Among 11 crystals that contain scandium, one is sought whose volume per atom lies within 0.20 Å³ of 16.34 Å³. The volume per atom is obtained candidate by candidate from MACE-MPA-0 calculations in MACE. The following table gives the known mean atomic mass of every candidate.

| candidate | mean atomic mass (u) |
|---|---|
| ScGaBN3 (P3m1) | 27.9 |
| ScGa2InO6 (Cm) | 39.5 |
| ScAl2GaN4 (P3m1) | 28.1 |
| ScGaBi2O6 (R-3) | 62.9 |
| ScTaO4 (P-1) | 48.3 |
| ScPb2AsO6 (Fm-3m) | 63.0 |
| SrScFe4Ge4 (C2/m) | 64.6 |
| CuScO2 (P-6m2) | 35.1 |
| ScRu (CsCl type) | 73.0 |
| YScC3N6 (Cm) | 23.1 |
| ScAgSO (P3m1) | 50.2 |

Within crystals that contain scandium, earlier work shows that a larger volume per atom is mostly found together with a higher mean atomic mass, and candidates are chosen accordingly.

For ScTaO4, the first candidate, the volume per atom comes out at 11.33 Å³.

With the result below the target, ScRu follows, having a mean atomic mass of 73.0 u, which is higher. Its result is 16.64 Å³.

The result exceeds the target. The next candidate is therefore SrScFe4Ge4, whose mean atomic mass is lower at 64.6 u, and it yields 16.43 Å³.

As the value meets the target of 16.34 Å³ within the tolerance, the search ends with this crystal.